## A search among crystals of space group Pmn2_1 for a chosen minimum direct gap

The question was which of 9 crystals of space group Pmn2_1 has a minimum direct gap of 1.12 eV, within 0.05 eV. The minimum direct gap had to be calculated with r2SCAN+rVV10 in VASP for one candidate at a time.

As a starting point, here are the volumes per atom of the candidates from earlier calculations.

| candidate | volume per atom (Å³) |
|---|---|
| CdSe4S | 32.0 |
| In2AsP | 26.8 |
| Ga2AsP | 21.3 |
| Al2AsP | 21.5 |
| GeSnSe2 | 25.3 |
| GeSnTe2 | 30.3 |
| ZrI2 | 32.3 |
| CdSnO2 | 15.4 |
| HfSnO4 | 12.2 |

In earlier results for crystals of space group Pmn2_1, the volumes per atom and minimum direct gaps mostly move in opposite directions, a larger volume per atom going with a smaller minimum direct gap. I used this when choosing among the candidates.

For In2AsP, the first candidate, the result was 0.54 eV. As the value was too low, I moved to Al2AsP, whose volume per atom of 21.5 Å³ is smaller. It gave 1.67 eV. A straight line through the last two results puts the target at a volume per atom of about 24.1 Å³. Of the candidates left, GeSnSe2 comes nearest, at 25.3 Å³, and it gave 1.12 eV. The search can stop here, as this crystal matches the target value, 1.12 eV.